Effective electron mass as a criterion for choosing among crystals with the half-Heusler structure

This entry searches 10 crystals with the half-Heusler structure for an effective electron mass of 2.294 mₑ, allowing a deviation of 0.050 mₑ. Each candidate is calculated separately with PBE in FLEUR. Before these calculations, the structures were relaxed with a different method, PBEsol. The minimum direct gap of each candidate, known from earlier calculations, is listed in the table below.

| candidate | minimum direct gap (eV) |
|---|---|
| ZrCoAs | 1.980 |
| VCoSi | 1.050 |
| SrMgGe | 0.888 |
| TaFeSb | 1.549 |
| TiNiSi | 1.320 |
| ZrCoSb | 1.787 |
| CaMgGe | 1.183 |
| HfNiGe | 1.246 |
| HfPtGe | 1.336 |
| ZrNiGe | 1.023 |

Within crystals with the half-Heusler structure, earlier calculations show that a larger effective electron mass mostly accompanies a larger minimum direct gap. Candidates are chosen with this in mind.

The first calculation concerns HfNiGe, and the result is 0.622 mₑ.

Since the value is too low, ZrCoAs is calculated next, its minimum direct gap (1.980 eV) being larger. The result is 2.323 mₑ.

This crystal is the one sought, and the search concludes after two runs.